Determination of the strain along [001] under uniaxial stress that gave Mg3ZnO4 (P4/mmm) the wanted minimum direct gap

The task was to find the strain along [001] under uniaxial stress at which the minimum direct gap of Mg3ZnO4 (P4/mmm) reached 5.72 eV, within 0.01 eV. This was determined with HSE06@PBE calculations in GPAW. The structures were not relaxed in these runs. They had been relaxed earlier with LDA. Only the settings -4.5, -3, -1.5 and 0 % were available for runs.

The search started at 0 %, which gave 5.62 eV.

The initial setting was at one end of the range, and the result was too low. All remaining candidates lay on one side of it. The next run used -1.5 % and gave 5.72 eV.

This was within the tolerance, and the search ended after two runs.